Matching a wanted volume per atom within crystals that contain selenium

I searched 11 crystals that contain selenium for a volume per atom of 19.81 Å³, allowing 0.70 Å³ either way, calculating one candidate at a time with r2SCAN in VASP 6.6.1. Each candidate is listed below with its mean atomic mass, known in advance.

```
candidate           mean atomic mass (u)
PdSe2 (Pnnm)                        88.1
BeCu2SnSe4 (I-42m)                  71.3
Al2BiSe4 (P4/nnc)                   82.7
TiCoCu2Se4 (I-42m)                  68.7
Cd4TeSe3 (P3m1)                    101.8
Sc2SeO2 (I4/mmm)                    40.2
CuSeCN (P6_3mc)                     42.1
GaInSe2 (I4/mcm)                    85.6
Pb2SeS (P-4m2)                     131.4
Ga4SiGeSe2 (I-4)                    67.2
Cs2MnSe2 (Ibam)                     95.7
```

Among crystals that contain selenium, the earlier calculations mostly pair a higher mean atomic mass with a larger volume per atom. I applied this rule only to crystals that contain selenium when choosing the next candidate. The search began with Pb2SeS, which gave a volume per atom of 37.96 Å³. To bring the value down, I turned to a crystal with a lower mean atomic mass. That was TiCoCu2Se4, at 68.7 u, which gave 21.62 Å³. Following a straight line through the last two results leads to a mean atomic mass of about 61.8 u. I ran Ga4SiGeSe2, the nearest remaining candidate at 67.2 u, and obtained 23.45 Å³. Against the rule of thumb, Ga4SiGeSe2 took the value further from the target. The mean atomic mass evidently does not decide everything, but I continued the search. Since the result was too high, the next candidate needed a lower mean atomic mass. I chose CuSeCN, with 42.1 u, and got 19.55 Å³. The value is close enough to 19.81 Å³, so this crystal is the one I wanted, found after four runs.